The task is to pick out, from 12 crystals that contain yttrium, one with a band gap of 0.666 eV within 0.100 eV. The candidates are calculated singly with r2SCAN in GPAW. All geometries come from an earlier relaxation with PBE.

Each candidate's mean atomic mass is known in advance, and the list is below.

```json
[
  {"candidate": "YAs (rock salt)", "mean atomic mass (u)": 81.9},
  {"candidate": "YGa2 (P6/mmm)", "mean atomic mass (u)": 76.1},
  {"candidate": "Y2AlInN4 (P-4m2)", "mean atomic mass (u)": 47.0},
  {"candidate": "YZr2Al3Ni3 (Amm2)", "mean atomic mass (u)": 58.7},
  {"candidate": "YScBN3 (P3m1)", "mean atomic mass (u)": 31.1},
  {"candidate": "Y2GaInO6 (P-6m2)", "mean atomic mass (u)": 45.8},
  {"candidate": "Y5GaN6 (Cm)", "mean atomic mass (u)": 49.9},
  {"candidate": "Ba2YNbO6 (Fm-3m)", "mean atomic mass (u)": 55.2},
  {"candidate": "YN (rock salt)", "mean atomic mass (u)": 51.5},
  {"candidate": "LaYAl2O6 (R32)", "mean atomic mass (u)": 37.8},
  {"candidate": "Y2TaNbO8 (P-4m2)", "mean atomic mass (u)": 48.3},
  {"candidate": "YIn2N3 (P-3m1)", "mean atomic mass (u)": 60.1}
]
```

Previous calculations on crystals that contain yttrium show a pattern: where the mean atomic mass is higher, the band gap is mostly smaller. This steers our choice.

First up is YZr2Al3Ni3, with a band gap of 0.000 eV.

That is too low, so we moved to a crystal with a lower mean atomic mass: YN, at 51.5 u. It gives 0.604 eV.

With that, we have found the crystal we wanted, and no further candidates need checking.